At which pressure does the mean nearest-neighbour distance of LaTi2BiO6 (P4/mmm) reach 2.101 Å, within 0.002 Å? Calculations with PET-OMat-S in UPET 0.3.1 answer this. The available settings are limited to 0, 4, 8 and 12 GPa.

The run at 0 GPa comes first and gives 2.140 Å. It is known that pressure usually brings the atoms closer together. The value so far being too high, 4 GPa was chosen next and gave 2.126 Å.

By a straight line through the two latest values, the target lies at about 11.1 GPa. At 12 GPa, the nearest setting, the result is 2.100 Å. This is within the tolerance. The search ends after three runs.